## Density of V3Fe3Co2 (P-4m2) as a function of biaxial strain in the (001) plane

We look for the biaxial strain in the (001) plane at which V3Fe3Co2 (P-4m2) has a density of 7.966 g/cm³, within 0.006 g/cm³. The runs use PBEsol in the unnamed plane-wave code. Runs can be carried out at -0.5, 0, +0.5 and +1 % and at no other setting.

First run: 0 %, result 8.007 g/cm³. The last result is too high, and stretching a crystal usually lowers its density. Accordingly, +0.5 % is tried next. It yields 7.968 g/cm³. The tolerance is met, so no further run is needed.